Crystals of space group P4/nmm: picking a crystal with the desired density

The question is which of these 12 crystals of space group P4/nmm has a density of 9.32 g/cm³, within 0.30 g/cm³. The density is calculated with PBE in VASP 6.6.1, one candidate at a time.

The table below gives the known mean atomic mass of each candidate.

| candidate | mean atomic mass (u) |
|---|---|
| MnSiO | 33.01 |
| LaTaO | 111.95 |
| Rb2Sb | 97.57 |
| Zr2PbO | 101.41 |
| Ca2Ti | 42.67 |
| Sr4Ta2O | 104.05 |
| BeGaN | 30.91 |
| Li3ZrO | 25.61 |
| PrW2I2 | 152.48 |
| RbBr | 82.69 |
| NbP | 61.94 |
| GaReSi | 94.67 |

Among crystals of space group P4/nmm, a higher mean atomic mass has mostly gone with a higher density in earlier results, so the next candidate is chosen accordingly.

First up is Rb2Sb. Its density comes out at 3.21 g/cm³. Too low. The next candidate is PrW2I2, whose mean atomic mass is higher at 152.48 u, and it gives 10.74 g/cm³. The last result lies above the target. Going to a lower mean atomic mass, the choice is LaTaO with 111.95 u, giving 9.98 g/cm³. Too high. The next candidate is Sr4Ta2O, whose mean atomic mass is lower at 104.05 u, and it gives 5.76 g/cm³. The closest we got was 9.98 g/cm³ for LaTaO. Based on the computed values and the rule the search followed, the mean atomic mass we are looking for should lie between 104.05 u and 111.95 u. There is no untried candidate in that range, so the search stops here.